The task: find the biaxial strain in the (001) plane at which the minimum direct gap of Li4ZrTiSi2O10 (P4mm) comes to 3.797 eV, within 0.030 eV. The runs use LAK in VASP. Each run must use one of the listed settings. These are -2.4, -1.2, 0, +1.2 and +2.4 %.

Run one is at -2.4 %. It yields 4.206 eV. Because the first run sat at the end of the range and came out too high, only one side can be searched. -1.2 % is tried next. It yields 4.100 eV. The linear estimate from the last two runs is +2.2 %. Nearest to that is +2.4 %, which gives 3.720 eV. Draw a straight line through the last two results. It hits the target at about +1.7 %. We run the nearest setting, +1.2 %, and get 3.853 eV. No setting meets the tolerance. The target of 3.797 eV lies between the results for +1.2 % and +2.4 %, which are neighbours. Neither is close enough. The closest is +1.2 %, with 3.853 eV. A straight line between the two results reaches the target at about +1.7 %.